The task: find one of 12 crystals of four elements whose effective hole mass is 0.4 mₑ, within 0.1 mₑ. We calculate candidates one by one with PBE in CP2K 2026.2. All structures are first relaxed with PBEsol. Only then do we compute the values. The table below shows the minimum direct gap for each candidate, taken from earlier calculations.

```
candidate           minimum direct gap (eV)
TaNb2AsO10 (P4mm)                     0.910
Sc2InB2N5 (R-3m)                      1.141
Hf2NiPtGe2 (R3m)                      1.333
MgCdW2O8 (P2)                         3.236
HfTiSi2O8 (I-4m2)                     2.711
AlIn5As2P4 (Cm)                       0.664
Mg3ScGaO6 (R3m)                       2.684
Al2Ga2GeO8 (C2/m)                     3.047
SrTi2PbO6 (Pmm2)                      2.137
MgZn4Cd3O8 (Pm)                       0.390
ScTaGe2O6 (P4/mmm)                    1.485
NaLiIn2Se4 (I-4)                      1.578
```

For crystals of four elements, earlier results link the two properties: when the minimum direct gap is larger, the effective hole mass is mostly larger. We choose candidates with this in mind.

First we calculate MgCdW2O8. We get 2.2 mₑ. We need a lower value, so we move to a smaller minimum direct gap. ScTaGe2O6 has 1.485 eV and gives 1.7 mₑ. Above the target. Next comes MgZn4Cd3O8, with a smaller minimum direct gap of 0.390 eV. It gives 0.4 mₑ. This is within the tolerance of the target, and the search stops after three runs.